### Searching silver-doped crystals for a target change in volume per atom

We searched 11 silver-doped crystals for one with a change in volume per atom of 0.911 %, within 0.100 %. Each candidate was calculated in turn with SevenNet-l3i5+D3(BJ) in SevenNet.

The table below lists the distance to the site's neighbours of each candidate from earlier calculations.

| candidate | crystal structure | defect | mean distance to neighbours (Å) |
|---|---|---|---|
| GeO2 | P4_2/mnm | Ag-doped, cell of 24 atoms | 2.0392 |
| Cd3Hg3Te4Se2 | P3m1 | Ag-doped, cell of 36 atoms | 2.7034 |
| Mg3SeS2 | P3m1 | Ag-doped, cell of 24 atoms | 2.5570 |
| MgZnO2 | Pmc2_1 | Ag-doped, cell of 32 atoms | 2.2687 |
| CdSnP2 | I-42d | Ag-doped, cell of 32 atoms | 2.5081 |
| CuInS2 | I-42d | Ag-doped, cell of 32 atoms | 2.5002 |
| Zn3P2 | P4_2/nmc | Ag-doped, cell of 40 atoms | 2.4744 |
| Cd3TeSe2 | P6_3mc | Ag-doped, cell of 36 atoms | 2.6493 |
| KMgAs | Pmmn | Ag-doped, −3% biaxial strain in the (100) plane, cell of 24 atoms | 2.7834 |
| CaF2 | Pnma | Ag-doped, cell of 24 atoms | 2.3539 |
| Cu2BrCl | P4_2cm | Ag-doped, cell of 32 atoms | 2.4738 |

For silver-doped crystals, earlier results show that the change in volume per atom is mostly smaller where the distance to the site's neighbours is larger. The search made use of this.

1. We began with Ag-doped MgZnO2, which gives 1.934 %.
2. The result exceeds the target. Ag-doped Cu2BrCl, with its larger distance to the site's neighbours of 2.4738 Å, gives 1.909 %.
3. The value is too high. The next candidate, Ag-doped Mg3SeS2, has a larger distance to the site's neighbours of 2.5570 Å and gives 0.475 %.
4. A straight line through the last two results puts the target at a distance to the site's neighbours of about 2.5317 Å. Of the remaining candidates, Ag-doped CdSnP2 comes nearest (2.5081 Å). It gives -0.753 %.
5. The result for Ag-doped CdSnP2 moved away from the target, against the rule of thumb. The distance to the site's neighbours is not all that counts. To raise the result, we chose Ag-doped Zn3P2, whose distance to the site's neighbours is smaller (2.4744 Å). This gives 0.881 %.

Its value matches 0.911 % within the tolerance, so this crystal is the one we looked for.